Finding a set Debye temperature among crystals that contain lead

The question is which of 11 crystals that contain lead reaches a Debye temperature of 414.73 K, within 5.00 K. Each candidate is calculated in turn, with PET-OMat-S in UPET.

Each candidate's mean atomic mass is already available:

| candidate | mean atomic mass (u) |
|---|---|
| LiPb (CsCl type) | 107 |
| CaPbBi2 (P4/mmm) | 166 |
| Pt3Pb (Cu3Au type) | 198 |
| ZrCu2PbSe4 (Pm) | 93 |
| NiRhPb4 (I422) | 165 |
| Si5Pb3 (Pmm2) | 95 |
| CaSn2Pb (P4/mmm) | 121 |
| Si3Pb2 (C2/m) | 100 |
| GaPb2SbO6 (P4/mmm) | 70 |
| Ge2SnPbAs2P2 (Cm) | 85 |
| Li2La2Si2Pb (Cmc2_1) | 79 |

For crystals that contain lead, earlier results link mean atomic mass and Debye temperature. A higher mean atomic mass mostly comes with a lower Debye temperature. The choice below follows this.

First candidate: NiRhPb4. Its Debye temperature comes out at 156.01 K.

Too low. So the next candidate has a lower mean atomic mass. This is GaPb2SbO6, at 70 u. Result: 418.22 K.

This crystal is the one sought. The search ends.